This search looks for the strain along [100] under uniaxial stress at which the density of Pd2Pt2Si3Ge (Pm) equals 10.46 g/cm³ within 0.01 g/cm³. Each run is an r2SCAN calculation in VASP 6.6.1. Calculations can be run at -3.6, -2.4, -1.2 and 0 %, but not at values in between or beyond these.

My first run is at 0 % and gives 10.32 g/cm³. At this point the result was too low. It is known that stretching a crystal usually lowers its density, so the next run used -1.2 % and gave 10.36 g/cm³. From the last two runs, a linear estimate gives roughly -4.2 %. I use -3.6 %, as close as the settings allow, and get 10.46 g/cm³. The value is within the tolerance, which completes the search in three runs.